Finding a crystal with a set maximum zone-centre phonon frequency without LO shift among crystals of three elements

We have 9 crystals of three elements and want one with a maximum zone-centre phonon frequency without LO shift of 750.4 cm⁻¹, allowing 20.0 cm⁻¹. Calculations with PBEsol in the unnamed plane-wave code are made for one candidate at a time.

Earlier calculations give the following values of volume per atom for the candidates.

```
candidate         volume per atom (Å³)
CdSiO3 (R-3)                    10.350
InAlN2 (Pmn2_1)                 12.727
CuAgSb2 (P-3m1)                 20.935
NbBC2 (P6_3mc)                  10.096
Cs2SiF6 (Fm-3m)                 19.260
Ti8Si5Ge3 (P2/m)                14.718
Cd2TeSe (I-42d)                 31.001
InBP2 (R3m)                     17.861
YInO3 (R3c)                     13.492
```

A useful guide comes from earlier results for crystals of three elements. Those with a larger volume per atom mostly have a lower maximum zone-centre phonon frequency without LO shift, so we pick candidates with this in mind. Our first candidate, Cd2TeSe, has a maximum zone-centre phonon frequency without LO shift of 181.6 cm⁻¹. The value lies below the target. Moving to a smaller volume per atom, we calculate Ti8Si5Ge3, whose volume per atom is 14.718 Å³, and get 385.9 cm⁻¹. Too low, then, and so the next candidate should have a smaller volume per atom. We take NbBC2 (10.096 Å³) and find 847.0 cm⁻¹. By a straight-line estimate, we want a volume per atom of about 11.064 Å³. The remaining candidate closest to this is CdSiO3, at 10.350 Å³, and it gives 758.5 cm⁻¹. That is close enough to the target of 750.4 cm⁻¹, so this crystal is our answer.